For Hf4Se7S (Cm), we seek the biaxial strain in the (100) plane at which the in-plane stress equals -3.452 GPa within 0.300 GPa, using MACE-MPA-0+D3(BJ) calculations in MACE. For reference, the available settings are -2.4, -1.2, +1.2 and +2.4 %, and no others.

We begin at +1.2 %, which gives 1.498 GPa. It is known that more stretching needs more tensile stress. With the current value too high, the next setting to try is -2.4 %, which yields -3.524 GPa.

The result meets the target within the tolerance, which ends the search after two runs. Between the runs made, -3.452 GPa is reached at about -2.35 %, according to an interpolation.